## A crystal with a set minimum direct gap, sought among crystals that contain zinc

Among 14 crystals that contain zinc, we seek one with a minimum direct gap of 3.4 eV (within 0.1 eV). Candidates are calculated singly, with PBEsol in GPAW, until one meets this. All structures had first been relaxed with PBE, and the calculations were then done on them. For each candidate we already know the mean atomic mass, as listed below.

\begin{tabular}{lrr}
\hline
candidate & structure & mean atomic mass (u) \\
\hline
MgZn5O6 & P3m1 & 37.27 \\
MgZnO2 & P-4m2 & 30.42 \\
MgZnW2O8 & P2 & 48.78 \\
Zn2CdSeS2 & P3m1 & 64.38 \\
ZnGa4HgS8 & C2 & 57.24 \\
Zn2GeP2Br2 & C2 & 60.74 \\
ZnBe3O4 & Amm2 & 19.55 \\
Zn2TeSe & P3m1 & 84.33 \\
Zn3CdTe3S & Pmm2 & 90.43 \\
Zn3Ge3P4Cl4 & Imm2 & 48.55 \\
MgZn3O4 & Amm2 & 35.56 \\
Zn2SiO4 & I-42d & 31.83 \\
ZnSO4 & F-43m & 26.91 \\
ZnO & zinc blende & 40.69 \\
\hline
\end{tabular}

Among crystals that contain zinc, a higher mean atomic mass has mostly gone together with a smaller minimum direct gap in earlier results, and this is used to choose among the candidates.

First, ZnO is calculated, giving 0.6 eV. Since the value falls short of the target, the next candidate should have a lower mean atomic mass. This is ZnBe3O4, at 19.55 u, which yields 3.4 eV. The result fits the target, so this is the crystal in question. In all, two runs were made.